Calculations with LDA in CP2K were used to determine the biaxial strain in the (0001) plane at which the mean nearest-neighbour distance of SiGe9 (R3m) reaches 2.3686 Å, within 0.0030 Å. No settings other than -3.6, -2.4, -1.2 and 0 % were considered in the calculations.

The value obtained in the first run, at 0 %, is 2.4043 Å.

The next run used -2.4 %, which gave 2.3707 Å. This setting was chosen on the side indicated by physics, since stretching a crystal usually moves its atoms apart and the preceding value was too high. The deviation from the target is within the tolerance. The search was therefore closed.